Finding the biaxial strain in the (001) plane that gives TaNbGa6 (P4/mmm) a chosen volume per atom

What biaxial strain in the (001) plane gives TaNbGa6 (P4/mmm) a volume per atom of 16.225 Å³, within 0.050 Å³? PBEsol calculations in GPAW provide the answer. Calculations are available only at -1.5, 0, +1.5 and +3 %.

The first result, at 0 %, is 15.539 Å³.

+3 % comes next and gives 16.247 Å³. It was chosen because the value so far is too low and stretching a crystal usually gives it more volume.

The result is within the tolerance, and no further run is needed.